The aim is a work function of 3.078 eV (tolerance 0.010 eV) for ZrHfC (Pmn2_1), to be reached by varying the thickness of a film with (100) faces. Calculations use r2SCAN in the unnamed code. The crystal structures were relaxed beforehand with LDA. Only the settings 5, 6.6, 8.3 and 10 Å are admissible for the calculations.

Starting from 6.6 Å, the calculation gives 3.112 eV. With the result above the target and only one point available, a run at 8.3 Å tests the direction. It returns 3.111 eV.

The result moved toward the target without reaching it. A run further on, at 10 Å, returns 3.073 eV. This lies within the tolerance, and the search ends after three runs.